The question here is at which biaxial strain in the (0001) plane the density of TiSiC2 (R3m) reaches 3.53 g/cm³, within 0.01 g/cm³. I answered it with PBEsol calculations in VASP 6.6.1. I could run the calculations only at the following settings: -2, -1, 0, +1 and +2 %.

At -2 %, the first calculation yielded 3.69 g/cm³.

The last result was too high, and because stretching a crystal usually lowers its density, the following run used -1 %. It returned 3.63 g/cm³.

The last two runs, joined by a straight line, point to about +0.7 %. I therefore calculated at +1 % and obtained 3.53 g/cm³.

With this value inside the tolerance, I ended the search, having made three runs.